We look for a crystal with a basal-plane product of resistivity and mean free path of 15.64 ×10⁻¹⁶ Ω m², allowing 0.40 ×10⁻¹⁶ Ω m², among 13 crystals of three elements. One candidate at a time is calculated with PBE in VASP. Earlier calculations give the volume per atom for every candidate, as listed below.

| candidate | structure | volume per atom (Å³) |
|---|---|---|
| YAl2Ge2 | P-3m1 | 21.0 |
| SrRu2As2 | I4/mmm | 20.1 |
| MgCd2Ag3 | P-3m1 | 19.1 |
| TaVN | P3m1 | 12.2 |
| Li2MgAg3 | P-3m1 | 17.0 |
| NiCu2Pt | P3m1 | 12.9 |
| MnFe2Co | P3m1 | 10.4 |
| AlNiRh | P3m1 | 13.1 |
| TaMoN | R3m | 12.8 |
| ScNi2Si2 | I4/mmm | 14.0 |
| NiCuPt2 | P-6m2 | 13.9 |
| LaPd2Si2 | I4/mmm | 18.5 |
| In2Ni3Au | P-3m1 | 15.1 |

Earlier data on crystals of three elements show a tendency that helps here. Those with a larger volume per atom mostly also have a larger basal-plane product of resistivity and mean free path, and the next candidate is chosen accordingly.

The first calculation, for In2Ni3Au, gives a basal-plane product of resistivity and mean free path of 8.26 ×10⁻¹⁶ Ω m².

That is too low, so the next candidate has a larger volume per atom: SrRu2As2, with 20.1 Å³. It gives 24.42 ×10⁻¹⁶ Ω m².

Joining the last two results by a straight line, the target falls at a volume per atom of roughly 17.4 Å³. Among those left, Li2MgAg3 with 17.0 Å³ is nearest, and its result is 9.76 ×10⁻¹⁶ Ω m².

A straight line through the last two results puts the target at a volume per atom of about 18.2 Å³. Of the candidates left, LaPd2Si2 comes nearest (18.5 Å³), and it gives 15.60 ×10⁻¹⁶ Ω m².

The search ends with this crystal, after four runs.